Using GPAW 26.7.0 with r2SCAN, we screen 13 crystals of space group I4_1/a one by one for a mean nearest-neighbour distance of 2.500 Å within 0.040 Å. The table gives the known mean atomic mass of every candidate.

| candidate | mean atomic mass (u) |
|---|---|
| BaMoS4 | 60 |
| BaMoSe4 | 92 |
| HfGeO4 | 53 |
| CaZnF4 | 30 |
| AuSb4 | 137 |
| WPbO4 | 76 |
| Li4PH | 10 |
| NaReO4 | 46 |
| AuSn4 | 134 |
| BaWO4 | 64 |
| BaMoO4 | 50 |
| CaWO4 | 48 |
| HfV2H4 | 41 |

Earlier results show that crystals of space group I4_1/a with a higher mean atomic mass mostly have a larger mean nearest-neighbour distance. The selection follows this trend.

The first candidate, AuSb4, gives 2.713 Å. The value is too high. AuSn4, with a lower mean atomic mass (134 u), gives 2.911 Å. Against the rule of thumb, the value for AuSn4 moved away from the target. The mean atomic mass is therefore only a partial guide, and the search proceeds. To lower the result, the next candidate has a lower mean atomic mass: BaMoSe4 at 92 u, yielding 2.488 Å. This crystal is the one sought, and the search ends.